## The share of Sn replaced by Pb at which TiPtSn (half-Heusler) attains a given density

A search was made for the share of Sn replaced by Pb at which the density of TiPtSn (half-Heusler) equals 12.23 g/cm³ to within 0.09 g/cm³, using PBEsol as implemented in VASP. Calculations are available only at 0, 25, 50, 75 and 100 %, so the search is confined to these settings.

The first calculation, at 0 %, gives 10.31 g/cm³.

With the first run placed at one end of the range of settings and its result too low, the remaining candidates all lay on one side, and the following run, at 25 %, gave 10.80 g/cm³.

The straight line connecting the two latest results crosses the target at about 98 %, and the nearest available choice, 100 %, gives 12.20 g/cm³.

This is close enough to the target of 12.23 g/cm³, and the search ended after three runs.